To find the biaxial strain in the (11-20) plane at which SiO2 (P3_221) attains a minimum direct gap of 6.127 eV, within 0.006 eV, we performed a series of PBE calculations with GPAW. The structures entering the calculations were taken from an earlier relaxation with PBEsol. Since runs are possible only at -1.5, -0.75, 0, +0.75 and +1.5 %, the answer is restricted to these values.

Starting at 0 %, we obtain 6.209 eV. This value is too high, and since a single run does not show in which direction to proceed, a second calculation was performed at −1.5 %, giving 6.240 eV. The previous step took the value further from the target, and the next calculation was therefore made at +1.5 %, on the other side. It yields 6.124 eV. This is close enough to the target of 6.127 eV to fall within the tolerance, which ended the search. If one interpolates between the runs, the target of exactly 6.127 eV is reached near +1.447 %.